At which biaxial strain in the (001) plane does the band gap of GeO2 (Pbcn) reach 2.101 eV, within 0.020 eV? To answer this, we ran PBEsol calculations in the unnamed code. Runs exist for -1.5, -0.75, 0, +0.75 and +1.5 % and for no other settings.

Starting at 0 %, we get 1.898 eV. Too low so far. To see which way the value moves, we add a run at +1.5 %, which gives 1.710 eV. The last two points, joined by a straight line, hit the target at about −1.62 %. At −1.5 %, the nearest setting on offer, the result is 2.090 eV. This is close enough to the target of 2.101 eV, and the search ends after three runs.